Finding the biaxial strain in its plane that gives ZnCd2Cl6 (single layer) a chosen electron affinity

Our aim is an electron affinity of 3.987 eV for ZnCd2Cl6 (single layer), within 0.010 eV, by choosing the biaxial strain in its plane. We find the right setting through LDA calculations done with VASP 6.6.1. For this question, results are available only for 0, +1.2, +2.4 and +3.6 %.

We start with 0 % and obtain 3.893 eV. Since the first run sat at an extreme setting and gave too low a value, only one direction is left to search. The next run used +2.4 %. It gave 4.085 eV. If we draw a straight line through the last two results, it meets the target near +1.2 %. We therefore run at +1.2 %, the closest available setting, and obtain 3.987 eV. That lies close enough to the target of 3.987 eV, and the search is complete after three runs.

For reference, here are all of these runs again, in the order in which they were made.

```
strain (%)  electron affinity (eV)
0                            3.893
2.4                          4.085
1.2                          3.987
```